**The density of Li2S (antifluorite) as a function of biaxial strain in the (110) plane**

At which biaxial strain in the (110) plane does the density of Li2S (antifluorite) come to 1.617 g/cm³, to within 0.004 g/cm³? This question is addressed through PBE calculations carried out in VASP. The available settings are limited to 0, +1.2, +2.4 and +3.6 %, and calculations at intermediate values are not possible.

The initial run was made at +2.4 % and produced 1.586 g/cm³. The value obtained so far is too low. Since stretching a crystal usually lowers its density, the next run was made at 0 %, which gives 1.646 g/cm³. On a straight-line estimate through the last two results, the target lies at about +1.2 %. The next run was therefore made at +1.2 %, the nearest possible setting, and gave 1.616 g/cm³. The tolerance is met, and the search is accordingly closed.